Which biaxial strain in the (100) plane yields the wanted mean nearest-neighbour distance for CdP2 (Pna2_1)

At what biaxial strain in the (100) plane does CdP2 (Pna2_1) have a mean nearest-neighbour distance of 2.292 Å, within 0.001 Å? PET-MAD-S 1.6 runs in UPET are used to find out. At -1, 0, +1 and +2 % a run is possible, and at no other setting.

At 0 %, the first result is 2.288 Å. Current value: too low. It is known that stretching a crystal usually moves its atoms apart. Accordingly, +2 % comes next and gives 2.297 Å. From the last two runs, a linear estimate gives roughly +0.9 %. +1 % is the nearest setting on offer, and it yields 2.292 Å. Here the search ends, since the result is within the tolerance.